The aim is a uniaxial stress of -1.568 GPa for LaYAl2O6 (R32), within 0.300 GPa. The strain along [0001] under uniaxial stress required is searched for with SevenNet-l3i5+D3(BJ) in SevenNet. No settings other than -1, -0.5, +0.5 and +1 % were considered in the runs.

A first run at -1 % gives -3.264 GPa.

It is known that more stretching needs more tensile stress. As the current value is too low, -0.5 % is run next and gives -1.617 GPa. This is within the tolerance, and the search is ended.